The question addressed here is what pressure gives As2Se3 (C2/m) a lattice parameter c of 9.2933 Å, to within 0.0200 Å. Each step is a calculation with HSE06+D3, carried out in VASP 6.6.1. The available settings are limited to 0, 1.5, 3 and 4.5 GPa.

At 4.5 GPa, the starting point, the result is 9.0473 Å. It is known that pressure usually shortens the lattice parameters. As the value at this point was too low, 1.5 GPa was chosen next and returned 9.3006 Å. This is within the tolerance of the target, so the search ends here. An interpolation between the calculated points places exactly 9.2933 Å at about 1.59 GPa.